# Reaching a wanted band gap in MgGeO3 (Cmcm): a scan of the biaxial strain in the (100) plane

The question here is which biaxial strain in the (100) plane brings the band gap of MgGeO3 (Cmcm) to 4.66 eV within 0.01 eV. It is answered with HSE06 calculations in the unnamed code. Before these calculations, the structures were relaxed with a different method, r2SCAN. At settings other than -1, -0.5, 0, +0.5 and +1 %, no runs could be done.

The first run, at −1 %, gives 4.86 eV. With the first run at the limit of the range and its value too high, only the settings on the far side were left to try. 0 % came next and gave 4.73 eV. The last two runs give a linear estimate of about +0.54 %. The nearest setting to this is +0.5 %, where the result is 4.66 eV. This is within the tolerance, so the search ended after three runs.